Calculations with PBEsol in CP2K are carried out at several values of the pressure until the lattice parameter c of HfTi2NiSi4 (Pm) lies within 0.0400 Å of 6.5196 Å. The available runs are limited to the settings 0, 5, 10, 15 and 20 GPa.

At 10 GPa, the starting point, the result is 5.9425 Å. The search has so far produced a value that is too low. Because pressure usually shortens the lattice parameters, it proceeds to 0 GPa, where the result is 6.5424 Å. That result lies within the tolerance, and the search is complete. The runs, interpolated, put exactly 6.5196 Å at a setting of about 0.38 GPa.